Tuning the volume per atom of In2TeS (Ima2) by pressure

At which pressure does the volume per atom of In2TeS (Ima2) reach 29.325 Å³, within 0.200 Å³? I answer this question with calculations using PET-OMat-S in UPET 0.3.1. The available data are limited to the settings 0, 1, 2, 3 and 4 GPa.

I started the search at 0 GPa, where the value comes out as 30.655 Å³.

The search has so far produced a value that is too high. As pressure lowers the volume per atom, the setting to try next is 2 GPa. Its result is 28.146 Å³.

A linear estimate from the last two results places the target near 1.1 GPa. I therefore ran at 1 GPa, the closest setting available, which gives 29.209 Å³.

At 1 GPa the result, 29.209 Å³, meets the target. The search is therefore complete after three runs.